**Tuning the band gap of SiO2 (rutile) by biaxial strain in the (100) plane**

We look for the biaxial strain in the (100) plane at which the band gap of SiO2 (rutile) reaches 5.100 eV, within 0.050 eV, using PBEsol in VASP. We can run at -2, -1, 0, +1 and +2 % only.

A first run at 0 % returns 5.318 eV. Too high so far. To find the right direction, a second run at −1 % is made, giving 5.550 eV.

The linear estimate from the last two runs is about +0.9 %. At +1 %, the nearest setting available, the result is 5.098 eV. With 5.098 eV at +1 %, the target of 5.100 eV is met after three runs.

Each of the runs just described is listed below, in the order in which it was made.

```
strain (%)  band gap (eV)
0                   5.318
−1                  5.550
1                   5.098
```